Finding the biaxial strain in the (100) plane that gives Cu2ZnSnSe4 (I-4) a chosen mean nearest-neighbour distance

Using SevenNet-0 in SevenNet, we look for the biaxial strain in the (100) plane that brings the mean nearest-neighbour distance of Cu2ZnSnSe4 (I-4) to 2.4749 Å, within 0.0008 Å. We restrict the search to 0, +1, +2 and +3 %, since these are the only settings at which a run is possible.

At 0 %, our first run yields 2.4648 Å. The value so far is too low. Since stretching a crystal usually moves its atoms apart, we move to +1 %, which gives 2.4698 Å. A straight line through the last two runs reaches the target at about +2.0 %. The nearest available setting is +2 %, which gives 2.4752 Å. This result meets the target within the tolerance, and the search ends.